# In2Cu3Bi (Amm2): adjusting pressure to reach a given volume per atom

The task in this entry is to find the pressure at which the volume per atom of In2Cu3Bi (Amm2) comes to 18.33 Å³, with a tolerance of 0.10 Å³. I use r2SCAN in VASP. The available settings are limited to 0, 2.5, 5 and 10 GPa. No other settings can be run.

A first calculation at 0 GPa yields 19.66 Å³. So far the result is too high. It is known that pressure lowers the volume per atom. This points me to 5 GPa, and that run gives 18.29 Å³. This is within the tolerance, so I stop here. If I interpolate between the runs, exactly 18.33 Å³ falls at roughly 4.85 GPa.